Finding the pressure that gives RbLaO2 (R-3m) a target band gap

We ask at which pressure the band gap of RbLaO2 (R-3m) reaches 3.27 eV, within 0.01 eV. We answer this with PBEsol calculations in Elk. Calculations are available only at 0, 2.5, 5 and 7.5 GPa.

The first run, at 0 GPa, gives 3.35 eV.

The first run used a setting at one end of the range and gave a value that is too high. Only settings on one side remain. The next run therefore uses 2.5 GPa, which gives 3.27 eV.

At 2.5 GPa, we obtain 3.27 eV. This satisfies the target of 3.27 eV.